Search over biaxial strain in the (10-10) plane for the density of NaLiTaNbO6 (R3)

Target: a density of 5.688 g/cm³ for NaLiTaNbO6 (R3), within 0.010 g/cm³. Setting varied: biaxial strain in the (10-10) plane. Method: PET-OMAD-S in UPET. Values are available at -1, 0, +1 and +2 %. Other settings have no entries.

We start at 0 %. This gives 5.857 g/cm³. The value so far is too high. Since stretching a crystal usually lowers its density, the next run uses +2 %. It gives 5.692 g/cm³. This is within the tolerance. The search ends here.